Our question is which of 8 crystals of space group Pmm2 has a formation energy of -0.42 eV/atom, allowing a tolerance of 0.01 eV/atom. We calculate the formation energy with r2SCAN in VASP, one candidate after another. The mean nearest-neighbour distance of each candidate is already known from earlier calculations, and the table below lists it.

```
candidate   mean nearest-neighbour distance (Å)
Al3SbAsP                                   2.44
PtIrRuW                                    2.70
TiTa2WSi4                                  2.61
HfWC2                                      2.22
Mo2AsP                                     2.47
ZrV2MoSi4                                  2.56
AlGa3SbAs3                                 2.48
ScTaPb2O6                                  2.05
```

Earlier results for crystals of space group Pmm2 show that those with a larger mean nearest-neighbour distance mostly have a higher formation energy as well, and we can use this to guide our choice.

Our first choice is TiTa2WSi4. Its formation energy turns out to be -0.23 eV/atom.

This is too high, so we next try a crystal with a smaller mean nearest-neighbour distance: ZrV2MoSi4, whose mean nearest-neighbour distance is 2.56 Å. It gives -0.25 eV/atom.

Since the result is too high, the next candidate should have a smaller mean nearest-neighbour distance. AlGa3SbAs3, at 2.48 Å, gives -0.42 eV/atom.

So this is the crystal we were looking for, with a result close enough to -0.42 eV/atom. The search took three runs.